The lattice parameter a of HfGe3Pb5C3 (P3m1) should come to 3.579 Å (tolerance 0.010 Å). The pressure is varied, and each setting is calculated with PET-OMAD-S in UPET. We can set up runs at 0, 2, 4 and 8 GPa and at no other setting.

Beginning with 8 GPa, the value comes out at 3.433 Å.
Pressure usually shortens the lattice parameters. With the value too low, that points to 2 GPa as the next setting. Result: 3.548 Å.
Drawing a straight line through the two latest results points to roughly 0.4 GPa. At 0 GPa, the nearest setting, the value is 3.608 Å.
No setting meets the tolerance. The target of 3.579 Å lies between the results of 0 GPa and 2 GPa, which are neighbours, but neither is close enough. Closest is 0 GPa, at 3.608 Å. A straight line between the two results reaches the target at about 1.0 GPa.